Screening of crystals with the zinc-blende structure for a target density of states near the Fermi level

Among 9 crystals with the zinc-blende structure, one with a density of states near the Fermi level of 0.485 states/eV per atom, within 0.030 states/eV per atom, is to be found. Candidates are calculated one at a time with r2SCAN in VASP. Structures were relaxed beforehand with PBEsol, not with the method used here.

The candidates, with their known mean atomic mass:

| candidate | mean atomic mass (u) |
|---|---|
| NiAs | 67 |
| NiGe | 66 |
| MoN | 55 |
| HfN | 96 |
| NbP | 62 |
| GaBi | 139 |
| FeN | 35 |
| MnSi | 42 |
| IrSi | 110 |

Earlier results for crystals with the zinc-blende structure show that those with a higher mean atomic mass mostly have a lower density of states near the Fermi level. This was used to guide the choice.

For FeN, taken first, the density of states near the Fermi level is 0.538 states/eV per atom.

Above target, so the next candidate has a higher mean atomic mass: MnSi at 42 u, giving 0.470 states/eV per atom.

With this, a crystal matching the target of 0.485 states/eV per atom is identified. The search ends here.